## Screening crystals of space group I4mm by effective hole mass

The aim is to find, among 9 crystals of space group I4mm, one with an effective hole mass of 1.006 mₑ, within 0.020 mₑ. Candidates are calculated one by one with PBE in VASP.

The table lists the minimum direct gap of each candidate, taken from earlier calculations.

```
candidate	minimum direct gap (eV)
Li3AgBrCl3	3.23
Ge5Te3SeS	0.39
ZnSn2PbO4	1.69
BaLaInO4	3.38
SrCaTiO4	2.14
Sr2CaHf2O7	3.88
Sr2CaZr2O7	3.41
Sr2CaTi2O7	2.18
La3BiCl4O4	4.08
```

Earlier results for crystals of space group I4mm show that those with a larger minimum direct gap mostly have a larger effective hole mass. This guides the choice of candidate.

First: Li3AgBrCl3. Result: 1.387 mₑ. That is too high, so the next candidate has a smaller minimum direct gap: Sr2CaTi2O7, at 2.18 eV. It gives 1.361 mₑ. Too high. Next comes ZnSn2PbO4, with a smaller minimum direct gap of 1.69 eV. Result: 0.997 mₑ. This crystal meets the target of 1.006 mₑ, and the search ends after three runs.